**The mean nearest-neighbour distance of crystals of three elements: locating a target value**

This example searches among 10 crystals of three elements. The goal is a mean nearest-neighbour distance of 2.4838 Å, within 0.0300 Å. Each run calculates one candidate with MACE-MPA-0+D3(BJ) in MACE.

The mean atomic mass is known in advance for each crystal. Here are the values.

| candidate | structure | mean atomic mass (u) |
|---|---|---|
| GaIn2P3 | Imm2 | 65.38 |
| CaTiO3 | Pnma | 27.19 |
| BiFeO3 | R3c | 62.56 |
| Al2TeO6 | P-42_1m | 30.84 |
| NbAsO4 | Pmn2_1 | 38.64 |
| In2Ge2O7 | Fd-3m | 44.26 |
| WMo3S8 | Imm2 | 60.68 |
| LiAgCl2 | P4/mmm | 46.43 |
| MnCdSe2 | Cm | 81.32 |
| CuInS2 | I-42d | 60.62 |

For crystals of three elements, earlier results link the two properties: a higher mean atomic mass mostly comes with a larger mean nearest-neighbour distance. This tells us which candidate to try.

The search begins with CuInS2, which gives 2.3462 Å. We are too low. A crystal with a higher mean atomic mass should help. GaIn2P3 has 65.38 u and gives 2.4379 Å. The value falls short of the target. Next is MnCdSe2, with a higher mean atomic mass, namely 81.32 u. The calculation gives 2.5604 Å. The results so far and the search rule place the wanted mean atomic mass between 65.38 u and 81.32 u. None of the untried candidates has a mean atomic mass in that range. The closest result was that of GaIn2P3, at 2.4379 Å. The search ends here after three runs.